Finding the strain along [010] under uniaxial stress at which ZrS3 (P2_1/m) reaches a chosen volume per atom

For ZrS3 (P2_1/m), the question is what strain along [010] under uniaxial stress gives a volume per atom of 19.99 Å³, within 0.03 Å³. Runs at different settings were calculated in UPET with PET-OMat-S+D3(BJ). No settings other than -3, -1.5, 0, +1.5 and +3 % can be used in the calculations.

The first run, at 0 %, gives 20.15 Å³.

The current result is too high. From physics it is known that stretching a crystal usually gives it more volume. Following this, the next run used -1.5 % and gave 20.00 Å³. Since this lies within the tolerance, no further runs are needed.